Out of 12 films that contain nitrogen, which has an ionisation energy of 6.910 eV, within 0.100 eV? I computed candidates one after another with r2SCAN in VASP. Geometries come from an earlier relaxation with PBE. Each candidate's band gap, from earlier calculations:

```
candidate,crystal structure,film,band gap (eV)
LuN(001),–,"10 Å, Lu at the surface",0.727
In3SbAsN(11-20),P3m1,8.3 Å,0.392
Al2GaB3P3N3(10-10),P31m,9.6 Å,1.894
ScN(110),rock salt,16.0 Å,0.422
Sn3N4(0001),P6_3/m,3.5 Å,1.414
InAlN2(11-20),P3m1,6.7 Å,1.419
ScB2N3(110),C2/m,7.6 Å,2.527
GaBPN(11-20),R3m,9.6 Å,1.182
B2PN(11-20),P3m1,8.7 Å,1.115
Sc3Al2BN6(11-20),–,"9 Å, B at the surface",1.112
NaNO2(010),Imm2,5.5 Å,2.987
BN(11-20),wurtzite,11.5 Å,4.564
```

For films that contain nitrogen, previous calculations show band gap and ionisation energy mostly rising together: a larger band gap, a higher ionisation energy. The choice follows from that.

Starting with LuN(001): 3.445 eV. Fell short. Next, BN(11-20), whose band gap is larger at 4.564 eV, gives 6.947 eV. That is the one, so no further candidates need to be checked.